Screening crystals of two elements by maximum zone-centre phonon frequency without LO shift

Using PBE+D3 in Quantum ESPRESSO 7.5, we go through 11 crystals of two elements one at a time, looking for a maximum zone-centre phonon frequency without LO shift of 545 cm⁻¹ within 10 cm⁻¹. For reference, these are the volumes per atom of the candidates from earlier calculations.

```
candidate,volume per atom (Å³)
InN (zinc blende),15.74
Al2O3 (R-3c),8.69
GaN (zinc blende),11.57
KH (rock salt),22.44
CaS (rock salt),22.76
NaH (rock salt),13.36
LiAl3 (Cu3Au type),15.79
SrSe (rock salt),30.41
MgS (rock salt),17.51
SrS (rock salt),27.15
Mg2Pb (antifluorite),26.70
```

Among crystals of two elements, a larger volume per atom mostly goes with a lower maximum zone-centre phonon frequency without LO shift, according to earlier results. That helps us pick the next candidate.

The first candidate is SrS, and its maximum zone-centre phonon frequency without LO shift comes out as 180 cm⁻¹. That is too low, so next we take a crystal with a smaller volume per atom: NaH, whose volume per atom is 13.36 Å³. It gives 546 cm⁻¹. So this is the crystal we wanted, and the search ends here.